TiSeS (single layer): adjusting share of Ti replaced by Zr to reach a given mean nearest-neighbour distance

At what share of Ti replaced by Zr does TiSeS (single layer) have a mean nearest-neighbour distance of 2.4384 Å, to within 0.0070 Å? I find out with calculations in GPAW 26.7.0, using PBEsol. I can only run calculations at the following settings: 0, 25, 50, 75 and 100 %.

I start at 50 % and obtain 2.4836 Å. That is too high, and one run does not show which way to go, so I make a second run at 0 %. It gives 2.4425 Å. The result falls inside the tolerance, and I stop the search at this point.